A wanted net spin moment per atom among films that contain iron

A net spin moment per atom of 1.65 μB is wanted, within 0.06 μB. The candidates are 10 films that contain iron. Each is calculated in turn, with PBE in the unnamed code.

Earlier work provides density of states near the Fermi level for each candidate, as listed in the following table.

```json
[
  {"candidate": "FeCo3B2(110)", "crystal structure": "Fmm2", "film": "5.5 Å", "DOS within 0.2 eV of the Fermi level (states/eV per atom)": 0.91},
  {"candidate": "Fe4Ni(110)", "crystal structure": "I4/m", "film": "9.0 Å", "DOS within 0.2 eV of the Fermi level (states/eV per atom)": 1.13},
  {"candidate": "Fe2NiRu(110)", "crystal structure": "P4/mmm", "film": "8.4 Å", "DOS within 0.2 eV of the Fermi level (states/eV per atom)": 1.41},
  {"candidate": "Fe3CoPd(0001)", "crystal structure": "–", "film": "8 Å, Pd at the surface", "DOS within 0.2 eV of the Fermi level (states/eV per atom)": 0.98},
  {"candidate": "Fe3C(100)", "crystal structure": "Pnma", "film": "7.5 Å", "DOS within 0.2 eV of the Fermi level (states/eV per atom)": 0.91},
  {"candidate": "FeSb2(001)", "crystal structure": "–", "film": "8 Å, Fe at the surface", "DOS within 0.2 eV of the Fermi level (states/eV per atom)": 0.92},
  {"candidate": "Fe2NiPt(010)", "crystal structure": "C2/m", "film": "6.7 Å", "DOS within 0.2 eV of the Fermi level (states/eV per atom)": 1.01},
  {"candidate": "AlFe6AsN2(100)", "crystal structure": "I-42m", "film": "7.8 Å", "DOS within 0.2 eV of the Fermi level (states/eV per atom)": 0.95},
  {"candidate": "Fe3Ni4(001)", "crystal structure": "C2/m", "film": "17.4 Å", "DOS within 0.2 eV of the Fermi level (states/eV per atom)": 0.99},
  {"candidate": "Mn3Fe3Si4Ge8(100)", "crystal structure": "–", "film": "9 Å, Si at the surface", "DOS within 0.2 eV of the Fermi level (states/eV per atom)": 0.61}
]
```

It has been found for films that contain iron that, where the density of states near the Fermi level is higher, the net spin moment per atom is mostly larger as well. This guides the search.

The first choice is FeSb2(001), with a result of 0.55 μB. The result is too low. A higher density of states near the Fermi level is therefore sought. Fe4Ni(110) is chosen (1.13 states/eV per atom), and it gives 2.35 μB. A linear estimate points to a density of states near the Fermi level of about 1.05 states/eV per atom. Among the remaining crystals, Fe2NiPt(010) is closest (1.01 states/eV per atom). For it, 1.76 μB is found. A straight line through the last two results puts the target at a density of states near the Fermi level of about 0.99 states/eV per atom. Of the crystals left, Fe3Ni4(001) comes nearest, with 0.99 states/eV per atom. It gives 1.51 μB. The search ends without a match. From the results so far and the search rule, the wanted crystal should have a density of states near the Fermi level between 0.99 states/eV per atom and 1.01 states/eV per atom. No untried candidate falls in this range. The closest result was obtained for Fe2NiPt(010), at 1.76 μB.